Among 11 crystals that contain titanium, we look for one whose density of states near the Fermi level is 0.35 states/eV per atom, allowing 0.03 states/eV per atom. Each candidate's density of states near the Fermi level is calculated in turn using PBE in VASP 6.6.1.

The table below gives the mean atomic mass of each candidate, which is already known.

```
candidate,structure,mean atomic mass (u)
ZrTiN2,C2/m,41.78
HfTiSiGe,Pmmm,81.77
SmTiSO2,P4/mmm,52.46
TiMo3N4,P-6m2,48.97
TiSiGe,C2/c,49.53
ZrTi3N4,Cmmm,36.36
Ti3V3Tl2C2,P-4m2,72.92
TiNbMo2,C2/m,83.17
TiMo7,P2/m,89.94
TiTaAl3Ag,Amm2,69.61
Ti2Si3Ge,C2,42.10
```

Among crystals that contain titanium, a higher mean atomic mass has mostly gone together with a higher density of states near the Fermi level in earlier results. This trend, which we apply only within crystals that contain titanium, guides our choice.

The search starts with HfTiSiGe, for which the result is 0.53 states/eV per atom.

The value is too high. A lower mean atomic mass should help, so we take TiTaAl3Ag, whose mean atomic mass is 69.61 u, and obtain 0.47 states/eV per atom.

Taking the last two results as points on a straight line places the target at a mean atomic mass near 45.29 u. With 42.10 u, Ti2Si3Ge is the nearest remaining candidate. It gives 0.38 states/eV per atom.

This crystal satisfies the target of 0.35 states/eV per atom, which ends the search.